To identify the share of K replaced by W giving a lattice parameter a of 3.16 Å (tolerance 0.05 Å) for K (bcc), we performed r2SCAN calculations in GPAW 26.7.0 at several settings. Runs are available at 0, 25, 50, 75 and 100 % and at no other settings.

At 50 %, the calculated value is 3.67 Å.

As the result lies above the target and one point alone does not show which way to proceed, we tried 100 % next, obtaining 3.17 Å. With the target of 3.16 Å now matched within the tolerance, the search ends after two runs.